### Finding the pressure that gives ScAs (rock salt) a set phonon-limited resistivity at 300 K

Target: a phonon-limited resistivity at 300 K of 14.46 μΩ cm for ScAs (rock salt), within 0.20 μΩ cm. Calculations with r2SCAN in the unnamed code search over pressure. Only the settings 0, 2, 4 and 8 GPa are available for runs.

A first calculation at 0 GPa yields 17.41 μΩ cm.

The first run used the extreme setting and gave a value that is too high, so only settings on one side remain. The next is 4 GPa, which gives 14.40 μΩ cm.

The result lies within tolerance, and the search is complete after two runs.